At which biaxial strain in the (001) plane does the density of Si2P2O (Cmc2_1) reach 2.44 g/cm³, within 0.01 g/cm³? To answer this, calculations with PBE in GPAW 26.7.0 are run at several settings. In answering it, we can draw only on calculations at -2, -1, 0, +1 and +2 %, the settings at which runs are possible.

The search opens with a run at 0 %, and the result is 2.34 g/cm³. The result up to this point is too low. It is known that stretching a crystal usually lowers its density, so the setting has to be shifted accordingly, and with −1 % the calculation gives 2.39 g/cm³.

A linear estimate from the last two runs places the target at roughly −2.0 %, so the next run is at the nearest available setting, −2 %. It gives 2.43 g/cm³. With this result inside the tolerance, the search stops, having taken three runs in total.